This search looked for the share of Hf replaced by Ta that gave HfB2 (P6/mmm) a shear modulus of 182.61 GPa, within 1.00 GPa. The shear modulus was calculated with PET-OMAD-S, using UPET 0.3.1. Runs were possible only at the settings 0, 25, 50, 75 and 100 %, so the calculations were limited to these values.

The first run, at 75 %, gave 191.69 GPa. The value was above the target. Since one run could not show the direction, a second run was made at 25 %, which gave 205.73 GPa.

The change moved away from the target, so I went to the other side, to 100 %. It gave 182.02 GPa. Since this lay within the tolerance, no further runs were needed, and three runs had been made in total. Interpolating between the runs, exactly 182.61 GPa would have been reached at about 98.5 %.